This study searches for the strain along [001] under uniaxial stress that brings the mean nearest-neighbour distance of ScAlO3 (Pnma) to 1.9380 Å, to within 0.0020 Å, using rigid-ion Morse calculations in LAMMPS. Runs can be performed at -3, -1.5, 0, +1.5 and +3 %, and at no settings in between.

The first run, at −1.5 %, gives 1.9337 Å. At this point the result is too low. It is known that stretching a crystal usually moves its atoms apart. This points the search toward +1.5 %, where the value is 1.9497 Å.

According to a straight line through the previous two runs, the target lies at about −0.7 %. At 0 %, the setting closest to this, the calculation gives 1.9412 Å. Both neighbouring settings, −1.5 % and 0 %, miss the tolerance, although the target of 1.9380 Å lies between their results. The search therefore reports 0 % as the closest, with 1.9412 Å. Interpolating linearly between the two results gives an estimate of about −0.6 %.